This section searches 11 crystals of space group I-42m for one whose formation energy is -1.810 eV/atom, within 0.100 eV/atom. Each candidate is calculated in turn with PBE+U in VASP. Earlier calculations give the following volume per atom for each of the candidates.

| candidate | volume per atom (Å³) |
|---|---|
| Zn3Fe4O6F6 | 14.57 |
| SrCo2B2O6 | 13.15 |
| Gd2Cd8Ag3 | 23.33 |
| SrMn2B2O6 | 13.99 |
| LuCo2F8 | 11.81 |
| GdIn2Rh4Ge4 | 19.10 |
| Eu2Mg17Ru4 | 22.08 |
| Gd2In17Ru4 | 24.40 |
| Gd2Mg9Zn8Os4 | 20.06 |
| LaCo2F8 | 13.19 |
| Eu6Pd6Si17 | 20.05 |

Earlier results for crystals of space group I-42m show that those with a larger volume per atom mostly have a higher formation energy. This guides the choice of the next candidate.

1. For the first candidate, SrMn2B2O6, the calculated formation energy is -2.655 eV/atom.
2. This is below the target, and GdIn2Rh4Ge4 is chosen next for its larger volume per atom of 19.10 Å³. It yields -0.583 eV/atom.
3. According to a straight line through the last two results, a volume per atom of about 16.07 Å³ should meet the target. The closest of the remaining crystals is Zn3Fe4O6F6, with 14.57 Å³, which gives -1.763 eV/atom.

This is the crystal sought, since its result meets the target of -1.810 eV/atom.